Searching crystals that contain gallium for a target band gap

We search 10 crystals that contain gallium for a band gap of 3.067 eV, with a tolerance of 0.100 eV. Candidates are calculated one by one using PBEsol in Quantum ESPRESSO.

The following table gives the formation energy of the candidates, taken from earlier calculations.

```
candidate      structure  formation energy (eV/atom)
GaIn2Sb3N6            Cm                        0.25
YGaPb              P-62m                       -0.43
AlGaInAs3           I4mm                       -0.10
ScAlGa2In4O12         P1                       -2.04
Ga3Fe           P4_2/mnm                       -0.27
Ga2In3As5             C2                       -0.24
Li3Ga2              R-3m                       -0.34
Al2Ga2GeO8            Cm                       -2.33
GaAl3N4             R-3m                       -1.07
GaIn2As3            P3m1                       -0.21
```

Within crystals that contain gallium, earlier results show that the band gap is mostly smaller when the formation energy is higher. Candidates are chosen with this in mind.

We start with GaIn2As3 and obtain a band gap of 0.000 eV.

This is too low, so the next candidate has a lower formation energy: Al2Ga2GeO8, with -2.33 eV/atom. It gives 3.010 eV.

This crystal is the one that was looked for, and the search ends.